### Selecting from crystals that contain aluminium by formation energy

Among 13 crystals that contain aluminium, a crystal with a formation energy of -2.3833 eV/atom, within 0.0900 eV/atom, is sought. Candidates are calculated one after another with PBEsol+D3, using GPAW 26.7.0. Values of the volume per atom from earlier calculations are available for all candidates and are collected below.

```
candidate         structure  volume per atom (Å³)
AlGa2As2P              Imm2                21.804
AlInO3                  R3c                10.154
Al6AsP5                P3m1                20.643
Zn3Al3SbAs2Se3           Cm                23.029
AlSb            zinc blende                28.701
AlO                  I4/mmm                12.815
AlGaSbAs                R3m                25.350
Al3Sb2As               P3m1                26.605
AlGaInAs3              P3m1                24.207
CaAl2Si2              P-3m1                20.328
Al3GaH12               R-3m                11.539
AlGaCl6                  C2                21.633
Al4Sb3As               Amm2                27.101
```

Earlier results show a trend for crystals that contain aluminium: those with a larger volume per atom mostly have a higher formation energy. Candidates are chosen with this in mind. The search starts with AlSb, for which the calculation gives -0.1104 eV/atom. As the value is too high, a candidate with a smaller volume per atom is selected, namely AlO, with 12.815 Å³. Its result is -2.3557 eV/atom. The result matches the target of -2.3833 eV/atom within the tolerance, so this crystal is the one sought, found after two runs.